### Screening crystals of space group P-3m1 by maximum zone-centre phonon frequency without LO shift

The task is to pick from 14 crystals of space group P-3m1 the one whose maximum zone-centre phonon frequency without LO shift is 534.76 cm⁻¹, to within 20.00 cm⁻¹. Each candidate in turn is calculated with PET-OMat-S, using UPET. Each candidate's bulk modulus, taken from earlier calculations:

| candidate | bulk modulus (GPa) |
|---|---|
| Zr2WN3 | 273.87 |
| Al6NiCu2 | 96.43 |
| TlIr2Pb2 | 95.53 |
| CoIr2Si6 | 171.85 |
| LaIn2N3 | 139.78 |
| FeNi2Ir | 213.75 |
| NbMnSb2 | 87.19 |
| ZrTa5C6 | 292.10 |
| In3Ag5 | 56.92 |
| AlWN2 | 309.31 |
| Co2PtSi6 | 145.92 |
| CoNi7Si4 | 207.48 |
| LaCd2Ge2 | 55.50 |
| Mg3Bi2 | 38.60 |

In crystals of space group P-3m1, a higher bulk modulus tends to come with a higher maximum zone-centre phonon frequency without LO shift. Earlier results show this, and it steers the next pick.

1. The first calculation, for ZrTa5C6, gives a maximum zone-centre phonon frequency without LO shift of 668.14 cm⁻¹.
2. That is too high. So we take a crystal with a lower bulk modulus: FeNi2Ir, at 213.75 GPa. It gives 280.50 cm⁻¹.
3. With a straight line through the last two results, we expect the target near a bulk modulus of 265.14 GPa. We take Zr2WN3 (273.87 GPa) and get 547.37 cm⁻¹.

So this crystal is the one. The search took three runs.